# Searching crystals that contain lithium for a given formation energy

This brief searches 11 crystals that contain lithium for one whose formation energy is −1.682 eV/atom, to within 0.100 eV/atom. Each candidate is calculated in turn with PBE, using SIESTA. Below, the volume per atom of each candidate is given as found in earlier calculations.

```
candidate  structure  volume per atom (Å³)
NaLi3H4        Pm-3m                  9.88
Li2Zn         I4/mmm                 15.93
LiScBr2N2     P2_1/c                 23.92
Li2MgC2O6        R-3                  9.45
LiNbO3          R-3c                 10.95
Li3Sb       P6_3/mmc                 19.98
Li6LaSc         R-3m                 22.97
LiAlO2      P4_12_12                 10.89
LiCuPO4          R-3                 11.63
Li2AlGaO4       C2/m                  8.87
NaLiTaO2        P3m1                 12.88
```

The choice here is guided by earlier results for crystals that contain lithium: a larger volume per atom mostly comes with a higher formation energy. We start with Li2AlGaO4, which gives −2.368 eV/atom. This is too low, so a crystal with a larger volume per atom is tried next: NaLiTaO2, whose volume per atom is 12.88 Å³. It gives −1.638 eV/atom. This crystal meets the target within the tolerance, which ends the search after two runs.